Crystals of space group P-62m: locating a crystal by its volume per atom

Calculations with PBE in VASP, done one candidate at a time, were used to find which of 11 crystals of space group P-62m has a volume per atom of 28.3 Å³, within 0.7 Å³.

Known beforehand for each candidate is its mean atomic mass:

\begin{tabular}{lr}
\hline
candidate & mean atomic mass (u) \\
\hline
TlPdIr & 168 \\
SiBr5 & 71 \\
Mg5Te3 & 63 \\
Mg3Te2O & 57 \\
Sc5Al & 42 \\
Zn2Si3N3 & 32 \\
HfSi2B4 & 40 \\
Dy2Be3O & 61 \\
BeSn2S3 & 57 \\
ZrO5 & 29 \\
Al4B3Sb & 33 \\
\hline
\end{tabular}

Among crystals of space group P-62m, a higher mean atomic mass has mostly gone with a larger volume per atom in earlier results, so the search uses that.

The first run, for Al4B3Sb, gives 22.7 Å³. That is below target. Next is BeSn2S3, with a higher mean atomic mass of 57 u. Result: 20.6 Å³. Contrary to the rule of thumb, BeSn2S3 lands further from the target, so more than mean atomic mass matters. Since the value is too low, a higher mean atomic mass is needed. SiBr5, with 71 u, gives 28.5 Å³. This crystal meets the target within the tolerance. Total: three runs.